**The ionisation energy of films that contain scandium: a search for a wanted value**

Using VASP with PBEsol, we calculate the ionisation energy of 11 films that contain scandium one at a time, until one reaches 3.608 eV within 0.100 eV. All structures had first been relaxed with PBE, and the calculations were then done on those structures.

Earlier calculations provide the band gap of every candidate, which we collect here.

| candidate | crystal structure | film | band gap (eV) |
|---|---|---|---|
| YSc2InN4(110) | – | 10 Å, In at the surface | 0.4 |
| ScTaO4(001) | P2/c | 10.3 Å | 3.3 |
| Sc2InN3(110) | I4/mmm | 9.2 Å | 1.1 |
| YSc2N3(010) | Immm | 4.7 Å | 0.4 |
| ScAl2InO6(001) | P2_1/c | 10.3 Å | 1.7 |
| ScNbO4(001) | I4_1/a | 5.3 Å | 3.7 |
| Sc2O3(0001) | R-3c | 4.8 Å | 2.5 |
| ScAl2N3(10-10) | P-3m1 | 9.1 Å | 1.4 |
| ScN(110) | rock salt | 6.4 Å | 0.9 |
| ScAlN2(110) | P4/mmm | 8.7 Å | 1.3 |
| LiScS2(11-20) | R-3m | 7.4 Å | 2.0 |

The choice is guided by what earlier results show for films that contain scandium. Within this group, a larger band gap mostly comes with a higher ionisation energy.

We start the search with ScAl2N3(10-10) and obtain 4.168 eV.

That lies above the target, so we look for a smaller band gap. The choice is ScN(110), whose band gap is 0.9 eV, and the result is 3.555 eV.

With this, the target of 3.608 eV is met, and the search among the crystals ends.